We look for the biaxial strain in the (001) plane at which TiPbO4 (Cmmm) has a density of 7.164 g/cm³, within 0.020 g/cm³, using PET-MAD-S 1.6 in UPET 0.3.1. Runs are possible only at the following settings: -1.2, 0, +1.2 and +2.4 %.

Our first run is at 0 %. It yields 7.262 g/cm³. The current result is too high. We know that stretching a crystal usually lowers its density, so we move to +1.2 %, and the value there is 7.153 g/cm³.

The result lies within the tolerance, and the search is done after two runs. Interpolation between the runs gives about +1.08 % for exactly 7.164 g/cm³.